For PtPI (single layer), we look for the biaxial strain in its plane that gives a film height of 3.05 Å, accepting a deviation of 0.01 Å. The runs are done with GPAW 26.7.0 at the r2SCAN level. The runs can only be carried out at the following settings: 0, +1, +2 and +4 %.

We begin with 0 %, which yields 3.10 Å. The first run used a setting at one end of the available range, and its result came out too high. Only settings on one side are left to try, so the next run uses +2 %. It gives 3.01 Å. A straight line through the two latest points gives about +1.1 %. We run the nearest available setting, +1 %, and get 3.05 Å. This lies within the tolerance around the target of 3.05 Å, so the search ends after three runs.